This search goes through 11 crystals of space group R-3m until one reaches a minimum direct gap of 4.12 eV within 0.20 eV. Calculations use r2SCAN+rVV10 in VASP, one candidate at a time. The geometries used here were relaxed with rev-vdW-DF2 in a separate step. Known values of the mean atomic mass for the candidates:

<table>
<tr><th>candidate</th><th>mean atomic mass (u)</th></tr>
<tr><td>HgCl2</td><td>90</td></tr>
<tr><td>Tl2O</td><td>142</td></tr>
<tr><td>Sc2SnTe4</td><td>103</td></tr>
<tr><td>CdCl2</td><td>61</td></tr>
<tr><td>PbSb2Te4</td><td>137</td></tr>
<tr><td>ZnCl2</td><td>45</td></tr>
<tr><td>ZnPbO2</td><td>76</td></tr>
<tr><td>GePbI2F2</td><td>95</td></tr>
<tr><td>Sb2TeSe2</td><td>106</td></tr>
<tr><td>ZnSnS2</td><td>62</td></tr>
<tr><td>SrGeI2F2</td><td>75</td></tr>
</table>

Among crystals of space group R-3m, a higher mean atomic mass has mostly gone with a smaller minimum direct gap in earlier results. The search uses this to pick candidates.

1. The search begins with Tl2O, whose minimum direct gap is 0.79 eV.
2. The value falls short. ZnPbO2, with a lower mean atomic mass of 76 u, is tried next and gives 0.39 eV.
3. The result for ZnPbO2 moved away from the target, against the rule of thumb, so the mean atomic mass is not all that counts. Since the value is too low, we choose CdCl2, whose mean atomic mass is lower at 61 u. The result is 4.18 eV.

CdCl2 meets the target of 4.12 eV with 4.18 eV, after three runs.